**Tuning the density of Sn (I4_1/amd) by share of Sn replaced by Ge**

This brief looks for the share of Sn replaced by Ge at which Sn (I4_1/amd) has a density of 7.20 g/cm³, to within 0.04 g/cm³. The calculations use PBEsol and are run with Quantum ESPRESSO. For reference, the available settings are 0, 25, 50, 75 and 100 %, and no others.

Starting at 75 %, the calculation gives 6.82 g/cm³.
Since the result is too low and the direction is not yet known, the next run is at 100 %. It yields 6.56 g/cm³.
The last two points define a straight line that meets the target at about 38 %. At 50 %, the closest available setting, the value is 7.05 g/cm³.
A linear estimate based on the two most recent runs points to about 35 %. Running at the nearest setting, 25 %, gives 7.23 g/cm³.
The value is now close enough to 7.20 g/cm³, and the search ends after four runs.